The biaxial strain in the (0001) plane at which the volume per atom of Zn3CdHgS5 (R3m) reaches 21.669 Å³, within 0.040 Å³, is sought by calculations with PBEsol in VASP 6.6.1. Runs are restricted to -1.6, -0.8, 0, +0.8 and +1.6 %.

The first run, at 0 %, gives 21.469 Å³. Because stretching a crystal usually gives it more volume, and the value so far is too low, the search was moved to +1.6 %. A value of 21.903 Å³ was found. The last two runs, joined by a straight line, point to about +0.74 %. The nearest setting that can be used is +0.8 %, where 21.686 Å³ is found. This is within the tolerance, and the search ends after three runs.